Screening crystals of space group P6/mmm that contain selenium for a target density

We search 9 crystals of space group P6/mmm that contain selenium for one with a density of 4.62 g/cm³ to within 0.09 g/cm³, computing each candidate in turn with PBE in VASP.

The table lists each candidate with its known mean atomic mass.

| candidate | mean atomic mass (u) |
|---|---|
| Zr2SeS2 | 65.1 |
| TiPdSe4 | 78.4 |
| MgCd2Se3 | 81.0 |
| CdTeSe4 | 92.6 |
| Cd2Se3 | 92.3 |
| ScSbSe3 | 80.7 |
| Mg4Se | 35.2 |
| ZnCd3Se2S2 | 78.1 |
| Ga2SnSe | 84.3 |

Earlier results for crystals of space group P6/mmm that contain selenium show that a higher mean atomic mass mostly goes with a higher density, which guides the choice of candidates.

For Mg4Se, the first candidate, the density comes out as 1.67 g/cm³. This is too low, so a crystal with a higher mean atomic mass follows: ZnCd3Se2S2, with 78.1 u. It gives 5.17 g/cm³. From a straight line through the latest two points, the target corresponds to a mean atomic mass of about 71.4 u. We calculate Zr2SeS2 (65.1 u), the closest match, and obtain 4.22 g/cm³. The search ends without a match. The results so far and the guiding rule place the wanted crystal at a mean atomic mass between 65.1 u and 78.1 u, yet no untried candidate lies in that interval. The closest result, 4.22 g/cm³, belongs to Zr2SeS2.